Ge (diamond): share of Ge replaced by Sn required for a specified density

The density of Ge (diamond) depends on the share of Ge replaced by Sn, and r2SCAN runs in the unnamed plane-wave code are used to find where it reaches 5.273 g/cm³, within 0.010 g/cm³. Calculations can be performed at 0, 25, 50, 75 and 100 % only.

The search starts at 100 %, where the result is 5.571 g/cm³. With the first run at an end of the range and its value too high, only one direction is left to explore. The workflow continues with 50 %: 5.520 g/cm³.

Not far enough yet, so the search continues in the same direction to 25 %, which gives 5.421 g/cm³. The last step was in the right direction but short of the target. The run at 0 % yields 5.279 g/cm³. With 5.279 g/cm³ at 0 %, the target of 5.273 g/cm³ is met after four runs.

For reference, the runs described above appear below in the order of execution.

```
share replaced (%)  density (g/cm³)
100                           5.571
50                            5.520
25                            5.421
0                             5.279
```